Calculations with MACE at the MACE-MPA-0 level are used to find the biaxial strain in the (0001) plane at which SiGe2Sn (R-3m) has a mean nearest-neighbour distance of 2.5042 Å ± 0.0005 Å. Runs exist for 0, +0.75, +1.5 and +2.25 % only. Other settings are not covered.

The search starts at +2.25 %, which gives 2.5116 Å. The current value is too high. Since stretching a crystal usually moves its atoms apart, the next setting is +0.75 %, which gives 2.5040 Å.

This value meets the target within the tolerance, and the search is finished after two runs. The interpolated setting for exactly 2.5042 Å is about +0.789 %.